The aim is to establish, by PBEsol calculations in Quantum ESPRESSO, the strain along [001] under uniaxial stress at which the mean nearest-neighbour distance of LiLa4AuO8 (Cmmm) equals 2.2379 Å to within 0.0010 Å. The settings that can be calculated are 0, +1.5, +3 and +4.5 %. Values in between cannot be run.

The first run, at 0 %, gives 2.2189 Å. The value so far is too low. Since stretching a crystal usually moves its atoms apart, the next setting is +3 %, on the side this indicates. It gives 2.2319 Å. On a linear estimate the target lies at roughly +4.4 %, so the next run was at +4.5 %. It gives 2.2384 Å. That is close enough to the target, and the search stops at this point.

The runs described above are listed below in the order in which they were carried out.

```
strain (%)  mean nearest-neighbour distance (Å)
0                                        2.2189
3                                        2.2319
4.5                                      2.2384
```